### Effect of strain along [001] under uniaxial stress on the volume per atom of SiPb2Se4 (P2_1/c)

At which strain along [001] under uniaxial stress does the volume per atom of SiPb2Se4 (P2_1/c) reach 31.34 Å³, within 0.02 Å³? Calculations with PBE in GPAW answer this. Values are available at 0, +1, +2 and +3 %. Other settings have no entries.

First run: at 0 %, 31.14 Å³.

Because stretching a crystal usually gives it more volume, a value that is too low calls for a move to +1 %. The run with +1 % gives 31.23 Å³.

A straight line through the last two runs reaches the target at about +2.2 %. The nearest available setting is +2 %. It gives 31.34 Å³.

This is close enough to 31.34 Å³. The search is complete.